## CuAu (P4/mmm): setting the lattice parameter a by pressure

This section looks for the pressure that brings the lattice parameter a of CuAu (P4/mmm) to 2.865 Å within 0.003 Å. Each run is a PET-MAD-S 1.6 calculation in UPET. Calculations are limited to this set: 0, 5, 10 and 20 GPa.

At 5 GPa, our first calculation gives 2.856 Å.
A value that is too low has to be corrected, and because pressure usually shortens the lattice parameters, the correction means going to 0 GPa. That run gives 2.867 Å.
We stop at 0 GPa, where the value of 2.867 Å meets the target. In total we made two runs.
Between the runs, an interpolation puts exactly 2.865 Å at roughly 0.91 GPa.